The question addressed here was at which biaxial strain in the (001) plane the band gap of Al2Ga2InAs5 (Cm) would equal 0.786 eV to within 0.010 eV. It was answered with PBE calculations in CP2K. These calculations were performed on structures previously relaxed with r2SCAN. The grid of settings comprised -2, -1, 0, +1 and +2 % only.

The search began at 0 %, where the value was 0.750 eV. The result fell short of the target. With only one point available, the direction of change was unknown, and a further run at +1 % gave 0.699 eV. According to a linear estimate based on the last two runs, the target lay at about −0.7 %. The next run was therefore made at −1 %, giving 0.792 eV. With this result inside the tolerance, the search ended.